### Locating the pressure at which SeCO (R3m) attains a given band gap

For SeCO (R3m), the pressure is sought at which the band gap equals 4.4 eV to within 0.1 eV. The calculations employ TASK and were run in VASP. Structural relaxation had been carried out in advance with HSE06+D3, and the resulting geometries were used as given. The available settings are limited to 0, 1, 2 and 4 GPa, and calculations at intermediate values are not possible.

The initial run was made at 0 GPa and produced 5.3 eV. The first run used the setting at one end of the range, and its value came out too high. That leaves only the settings on one side, so 1 GPa is tried next. It gives 5.0 eV. As the last step did not go far enough, though in the right direction, the next setting was 2 GPa. It produced 4.7 eV. The direction of the last step was correct, but its size was not sufficient. Proceeding further to 4 GPa gave 4.4 eV. This lies within the tolerance of the target, and the search is concluded after four runs.

The runs described above are listed below in the order in which they were carried out.

```
pressure (GPa)  band gap (eV)
0                         5.3
1                         5.0
2                         4.7
4                         4.4
```